### Identifying a crystal among crystals of space group R-3m with a required volume per atom

Among 12 crystals of space group R-3m, a crystal with a volume per atom of 6.96 Å³, within 0.40 Å³, is sought. The candidates are calculated individually with PET-MAD-S 1.6 in UPET 0.3.1.

Known values of mean atomic mass for the candidates are listed in the following table.

```
candidate   mean atomic mass (u)
YScIn2N4                    52.4
ZrZnH6                      20.3
AlMo                        61.5
MgZn4GaOs2                  92.0
Ti5Al2C3                    32.9
AuSn                       157.8
LiSn2As2                    78.8
MgPb3Se4                   120.2
InAuO2                      85.9
AlPd3Pb2                   126.8
AuPt                       196.0
NbAl                        59.9
```

Earlier results for crystals of space group R-3m show that those with a higher mean atomic mass mostly also have a larger volume per atom. This relation guides the choice of the next candidate.

1. MgZn4GaOs2 is calculated first. Its volume per atom is 14.20 Å³.
2. Since the value exceeds the target, the next candidate has a lower mean atomic mass. This is Ti5Al2C3 (32.9 u), which yields 13.22 Å³.
3. The result is too high, so a crystal with a lower mean atomic mass is taken next: ZrZnH6, with a mean atomic mass of 20.3 u. It gives 6.71 Å³.

Since the value is sufficiently close to the target of 6.96 Å³, this is the crystal that was being looked for. The search required three runs.